Using PBE0 in VASP, we calculate the volume per atom of 9 crystals of the CsCl type one by one until one comes within 1.0 Å³ of 17.4 Å³.

The mean atomic mass is already known for every candidate, as listed below.

| candidate | mean atomic mass (u) |
|---|---|
| BAs | 43 |
| AlRu | 64 |
| GaF | 44 |
| InPd | 111 |
| MoSe | 87 |
| ZnO | 41 |
| CsI | 130 |
| CsH | 67 |
| BaTe | 132 |

In earlier results for crystals of the CsCl type, the crystals with a larger volume per atom were mostly the ones with a higher mean atomic mass, so we use the mean atomic mass to guide the search. Starting with MoSe, we get 14.9 Å³. Too low, so the next candidate should have a higher mean atomic mass. We take CsI (130 u) and get 49.0 Å³. The result is above the target, so we move to a lower mean atomic mass and try InPd, at 111 u. It gives 17.5 Å³. So this crystal matches within the tolerance, and the search stops here.